## Finding the share of Ti replaced by Ta that sets the lattice parameter c of TiGe2 (Fddd)

At which share of Ti replaced by Ta does the lattice parameter c of TiGe2 (Fddd) reach 9.034 Å, within 0.001 Å? Calculations with SevenNet-0 in SevenNet answer this. The available settings are 0, 8.33, 12.5 and 25 %, and no others.

At 8.33 %, the first run gives 9.030 Å.
This is below the target. With only one run, the direction is unclear. So we also run at 0 %. The result is 9.023 Å.
A linear estimate from the last two runs gives about 13.1 %. The closest setting we can use is 12.5 %. The result is 9.034 Å.
The value lies within the tolerance, so we stop.

The table gives every run from above, in the order of calculation.

```
share replaced (%)  c (Å)
8.33                9.030
0                   9.023
12.5                9.034
```